### A target Fermi velocity among crystals that contain tungsten

Among 11 crystals that contain tungsten, which has a Fermi velocity of 8.20 ×10⁵ m/s? We accept a deviation of 0.20 ×10⁵ m/s. The Fermi velocity comes from LDA calculations in SIESTA, one candidate at a time. All crystal structures had been relaxed with PBEsol before these calculations. The candidates and their known mean atomic mass are as follows.

\begin{tabular}{lr}
\hline
candidate & mean atomic mass (u) \\
\hline
HfWSi (P3m1) & 130 \\
Mn2AlW (Heusler) & 80 \\
VWN2 (P-6m2) & 66 \\
WMoN2 (Imm2) & 77 \\
NbWC2 (Pmm2) & 75 \\
TiW2 (CdI2 type) & 139 \\
WGe2 (I4/mmm) & 110 \\
NbW2 (CdI2 type) & 154 \\
NbWC (P3m1) & 96 \\
WMo (Imma) & 140 \\
TiWC2 (Pmm2) & 64 \\
\hline
\end{tabular}

Among crystals that contain tungsten, those with a higher mean atomic mass mostly have a higher Fermi velocity, according to earlier results. The search follows this. We start with Mn2AlW, which gives 2.35 ×10⁵ m/s. The value is too low. Next comes NbW2, whose mean atomic mass is higher, at 154 u. It gives 8.09 ×10⁵ m/s. The target was 8.20 ×10⁵ m/s, and this crystal meets it. We stop after two runs.